This experiment searches 10 crystals with the rock-salt structure for a volume per atom of 18.05 Å³, with a tolerance of 0.50 Å³. The volume per atom of each candidate is obtained separately with r2SCAN in VASP.

Known mean atomic mass of the candidates:

| candidate | mean atomic mass (u) |
|---|---|
| AgAs | 91.40 |
| AsH | 37.96 |
| InAs | 94.87 |
| DyAs | 118.71 |
| TaC | 96.48 |
| CeNi | 99.41 |
| MnSe | 66.95 |
| YTe | 108.25 |
| GaP | 50.35 |
| AlCo | 42.96 |

The choice is guided by earlier results for crystals with the rock-salt structure: in most of them, a higher mean atomic mass is accompanied by a larger volume per atom.

First to be calculated is AsH, with 11.02 Å³. Too low. Moving to a higher mean atomic mass, the search takes MnSe, whose mean atomic mass is 66.95 u, and obtains 20.48 Å³. A straight line through the last two results puts the target at a mean atomic mass of about 59.50 u. Of the remaining candidates, GaP (50.35 u) comes nearest, and it gives 16.73 Å³. After three runs, the search was stopped. The selection rule, applied to the data collected, places the required mean atomic mass between 50.35 u and 66.95 u. No untried candidate lies within these bounds. Nearest result: GaP, with 16.73 Å³.